Among 9 crystals of space group Imm2, the aim was to find one whose band gap is 2.033 eV, give or take 0.100 eV. Each candidate was calculated in turn with HSE06, using VASP 6.6.1. Bear in mind that the structures were relaxed with a different method, PBEsol, before these runs.

The mean atomic mass of each candidate, which was already available, is shown in the table that follows.

| candidate | mean atomic mass (u) |
|---|---|
| In2Te3 | 122.49 |
| YScGaN3 | 40.93 |
| Cs2TiBr2Cl4 | 68.37 |
| CsRbSnIBr5 | 95.95 |
| Cd3Te2Se | 111.90 |
| ZrHfSi2O8 | 37.82 |
| SnPb2TeSe2 | 136.44 |
| Zn3Te2Se | 88.39 |
| Hg3Te2Se | 155.99 |

For crystals of space group Imm2, previous results suggest that where the mean atomic mass is higher, the band gap is mostly smaller. I let that guide the search.

First up was ZrHfSi2O8, at 4.822 eV.

Being above the target, this pointed towards a higher mean atomic mass, so I took Cd3Te2Se next, with a mean atomic mass of 111.90 u, and got 1.440 eV.

A linear estimate based on the last two runs points to a mean atomic mass of about 98.91 u, so I took CsRbSnIBr5, whose mean atomic mass of 95.95 u is the nearest remaining. It gave 1.790 eV.

A linear estimate from the last two points suggests a mean atomic mass of roughly 84.88 u. The closest remaining candidate is Zn3Te2Se at 88.39 u, which gave 2.124 eV.

So this is the crystal in question, and the search ended after four runs.